Which share of Zr replaced by Hf gives Zr2Si2SeS (P4mm) a volume per atom of 17.91 Å³, within 0.02 Å³? Each run is an r2SCAN calculation in the unnamed plane-wave code. Only the settings 0, 25, 50, 75 and 100 % are open for runs.

First run at 25 %: 18.03 Å³. The value is above the target, and the direction is not yet known. Second run at 50 % gives 17.91 Å³. This is within the tolerance, so the search ends.